Objective: find the biaxial strain in the (111) plane at which the density of AlRu (CsCl type) reaches 7.98 g/cm³, within 0.02 g/cm³. Method: rev-vdW-DF2 calculations in CP2K. Calculations can be carried out for -1, 0, +1 and +2 % only, and at no other setting.

Run 1 at 0 %: 7.87 g/cm³. Value so far: too low. Known behaviour: stretching a crystal usually lowers its density. Next setting: −1 %, result 7.98 g/cm³. The target of 7.98 g/cm³ is met within tolerance, and the search stops here.